A target minimum direct gap among crystals of space group I-42m

The task is to pick from 11 crystals of space group I-42m the one whose minimum direct gap is 3.09 eV, to within 0.07 eV. Each candidate in turn is calculated with PBE, using GPAW 26.7.0. The mean atomic mass is already known for each candidate.

| candidate | mean atomic mass (u) |
|---|---|
| LiMn2InTe4 | 92.75 |
| ZnAg2SnS4 | 66.01 |
| NaLaSn2O6 | 49.53 |
| Zr3TiO8 | 37.46 |
| K2TiHgTe4 | 104.63 |
| K3PS4 | 34.56 |
| NaScZr2O6 | 34.64 |
| Rb3NbTe4 | 107.46 |
| SrTi2PbO6 | 48.65 |
| TiAl2PbO6 | 40.50 |
| ZnAl2Se4 | 62.18 |

For crystals of space group I-42m, earlier results show that a higher mean atomic mass mostly goes with a smaller minimum direct gap. This guides the choice.

Starting with ZnAl2Se4, we obtain 1.96 eV. This lies below the target. We move to a lower mean atomic mass and pick NaScZr2O6 (34.64 u). It gives 3.13 eV. This is the crystal we looked for.